At what biaxial strain in the (0001) plane does the maximum zone-centre phonon frequency without LO shift of MgZn3S4 (P3m1) reach 407.47 cm⁻¹, within 1.00 cm⁻¹? Calculations with r2SCAN+D3(BJ) in the unnamed plane-wave code answer this question. Calculations can be run only at the settings -1.5, -0.75, 0, +0.75 and +1.5 %.

A first calculation at 0 % gives 402.78 cm⁻¹.

The first result is too low. A second run at -0.75 % is needed to see the trend, and it gives 407.91 cm⁻¹.

This meets the target of 407.47 cm⁻¹ within the tolerance. The search stops after two runs.